The question is at which strain along [001] under uniaxial stress the mean nearest-neighbour distance of ZnSnO3 (C2/m) reaches 1.996 Å, within 0.001 Å. This can be answered with calculations using PET-OMat-S in UPET. Only the following settings can be run: 0, +1.5, +3 and +4.5 %.

Starting at 0 %, the calculation gives 1.988 Å. Here it helps to recall that stretching a crystal usually moves its atoms apart. The value is currently too low, so the next run uses +3 % and gives 1.996 Å. This result is close enough to 1.996 Å, and the search ends after two runs.